## Which of the crystals that contain selenium has the maximum zone-centre phonon frequency without LO shift we want

I used MACE-MPA-0+D3(BJ) in MACE 0.3.16 to find which of 10 crystals that contain selenium reaches a maximum zone-centre phonon frequency without LO shift of 234 cm⁻¹. The tolerance was 6 cm⁻¹, and each run covered one candidate.

From earlier calculations we have the mean nearest-neighbour distance for each candidate:

```
candidate         mean nearest-neighbour distance (Å)
In6Se5S (Cm)                                   2.6283
CdSe (wurtzite)                                2.6565
Bi4P2Se3 (P-3m1)                               2.8619
Sb4Te5Se (P2/m)                                3.0072
Ta2InBiSe8 (P2)                                2.6244
ScAgSeO (I4_1md)                               2.2311
PtSn3Se3S5 (Pm)                                2.5399
GaTlTeSe (R3m)                                 2.6563
BiSbTe2Se (C2/m)                               3.0021
Zn2TeSe (P-4m2)                                2.5232
```

Among crystals that contain selenium, a larger mean nearest-neighbour distance mostly goes with a lower maximum zone-centre phonon frequency without LO shift. That is what earlier results show. It guided my choice here.

BiSbTe2Se came first. Its maximum zone-centre phonon frequency without LO shift is 174 cm⁻¹. This falls short. Bi4P2Se3 has a smaller mean nearest-neighbour distance, 2.8619 Å, so I tried it next. It gives 232 cm⁻¹. That settles it, after two runs in total.